### Adjustment of biaxial strain in the (0001) plane to a target mean nearest-neighbour distance in AlGaAsP (P3m1)

The target is a mean nearest-neighbour distance of 2.375 Å for AlGaAsP (P3m1), with a tolerance of 0.001 Å. The biaxial strain in the (0001) plane is varied between runs, each calculated with LDA in GPAW 26.7.0. At settings other than -1, -0.5, 0, +0.5 and +1 %, no runs could be done.

At 0 %, the first calculation yields 2.385 Å. The current result is too high, and stretching a crystal usually moves its atoms apart. This fixes the side on which the next setting is chosen. At −1 % the calculation gives 2.374 Å.

The deviation from the target is now within the tolerance, and the search is concluded. By interpolation between the runs, the setting that gives exactly 2.375 Å is about −0.909 %.